Finding the biaxial strain in the (001) plane for a set density in Sc4ZrHfO10 (Amm2)

The task is to find the biaxial strain in the (001) plane that brings the density of Sc4ZrHfO10 (Amm2) to 4.70 g/cm³, within 0.01 g/cm³. Each run uses MACE-MPA-0+D3(BJ) in MACE. Only the settings -1.5, -1, -0.5 and 0 % are available for this search.

At 0 %, the first calculation gives 4.64 g/cm³. The value so far is too low. Since stretching a crystal usually lowers its density, the search moves to −0.5 %, which gives 4.67 g/cm³. By a linear estimate from the last two runs, the target lies at about −1.00 %. At the nearest setting, −1 %, the result is 4.70 g/cm³. The value falls within the tolerance of the target, which ends the search.

The table that follows collects the runs described above in chronological order.

| strain (%) | density (g/cm³) |
|---|---|
| 0 | 4.64 |
| −0.5 | 4.67 |
| −1 | 4.70 |